Using PBEsol as run in VASP, calculations are performed for Sr2ZrTiO6 (Pmm2) at several values of the pressure until its lattice parameter b lies within 0.0050 Å of 7.9088 Å. The calculations are possible at the settings 0, 2, 4, 6 and 8 GPa and at no others.

At 0 GPa, the first run gives a value of 7.9546 Å.

So far the value is too high. Since pressure usually shortens the lattice parameters, the next setting should lie on the side that corrects this, and 4 GPa was chosen. It gave 7.9058 Å. The value now agrees with the target of 7.9088 Å within the tolerance, and the search is complete after two runs.